ZnAu (CsCl type): biaxial strain in the (001) plane required for a target product of resistivity and mean free path

At what biaxial strain in the (001) plane does the product of resistivity and mean free path of ZnAu (CsCl type) come to 8.161 ×10⁻¹⁶ Ω m², within 0.004 ×10⁻¹⁶ Ω m²? This is settled by calculations with PBEsol in VASP. Runs could be performed at -0.8, 0, +0.8 and +1.6 % and at no other settings.

At 0 %, the first run yields 8.171 ×10⁻¹⁶ Ω m². This is too high, and a single run does not show which way to go, so a second run is made at +1.6 %. It gives 8.100 ×10⁻¹⁶ Ω m².

Since the target falls between the results at 0 % and +1.6 %, the next run is at +0.8 %, which gives 8.161 ×10⁻¹⁶ Ω m². This falls within the tolerance, which concludes the search.

All runs are collected in the table below, in chronological order.

```
strain (%)  resistivity × mean free path (×10⁻¹⁶ Ω m²)
0                                                8.171
1.6                                              8.100
0.8                                              8.161
```